Control of the phonon-limited hole mobility at 300 K in the strained plane of SiC (zinc blende) by way of the biaxial strain in the (110) plane

For SiC (zinc blende), the phonon-limited hole mobility at 300 K in the strained plane is to be brought to 220 cm²/(V s), within 20 cm²/(V s), by varying the biaxial strain in the (110) plane. Calculations with PBEsol in Quantum ESPRESSO 7.5 supply the values. For the mobility, the bands were fitted to HSE06 in VASP, and the electron–phonon couplings come from a GGA in Quantum ESPRESSO. Results can be obtained at -2.25, -1.5, -0.75 and 0 %, but not at intermediate settings.

At -1.5 %, the starting point, the result is 364 cm²/(V s).
The value is above the target, but the direction of change is not yet known. At -0.75 %, a second run gives 279 cm²/(V s).
A straight line through the last two runs reaches the target at about -0.23 %. The nearest available setting is 0 %, which gives 169 cm²/(V s).
The results for -0.75 % and 0 %, two neighbouring settings, enclose the target of 220 cm²/(V s), yet neither is within the tolerance. No setting is found. The best available is 0 %, with 169 cm²/(V s). Linear interpolation between the two suggests about -0.35 %.